The question was which of 11 crystals that contain magnesium has a shear modulus of 68 GPa, to within 2 GPa. I calculated the shear modulus for one candidate at a time with SevenNet-l3i5 in SevenNet.

The candidates' formation energies, from calculations done earlier, are set out in this table:

| candidate | structure | formation energy (eV/atom) |
|---|---|---|
| Mg2ZnCdO4 | P4/mmm | -1.820 |
| MgZnCdTe3 | P3m1 | -0.601 |
| Mg3ZnO4 | Pm-3m | -2.354 |
| MgHgS2 | P-4m2 | -0.756 |
| BaMg2Bi2 | P-3m1 | -0.612 |
| MgZn2CdSe4 | P3m1 | -0.805 |
| MgZnF4 | Cmmm | -2.961 |
| LiMg | CsCl type | -0.056 |
| Mg2ZnCdS4 | P4/mmm | -0.932 |
| MgZnCd3Te5 | Cm | -0.552 |
| Mg2GeO4 | I-42d | -2.297 |

Within crystals that contain magnesium, earlier results point to a lower shear modulus for those with a higher formation energy in most cases, so I used that as a guide. The search began with MgHgS2, giving 15 GPa. That is too low, so the next candidate had a lower formation energy: Mg3ZnO4, at -2.354 eV/atom. It gave 92 GPa. A linear estimate based on the last two runs points to a formation energy of about -1.856 eV/atom, so I took Mg2ZnCdO4, whose formation energy of -1.820 eV/atom is the nearest remaining. It gave 68 GPa. So this is the crystal in question, and the search ended after three runs.